**Finding the biaxial strain in the (001) plane at which Cs4Br3Cl (Cmmm) reaches a wanted volume per atom**

This search targets a volume per atom of 38.751 Å³ (within 0.050 Å³) for Cs4Br3Cl (Cmmm), varying the biaxial strain in the (001) plane. All runs use PET-MAD-S 1.6 in UPET. Runs can be performed at -1.5, -1, -0.5 and 0 %, but not at any intermediate setting.

Our first run is at 0 % and gives 39.093 Å³. Because stretching a crystal usually gives it more volume, a value that is too high points toward -0.5 %. That run gives 38.768 Å³. The result falls within the tolerance, and no further runs are needed.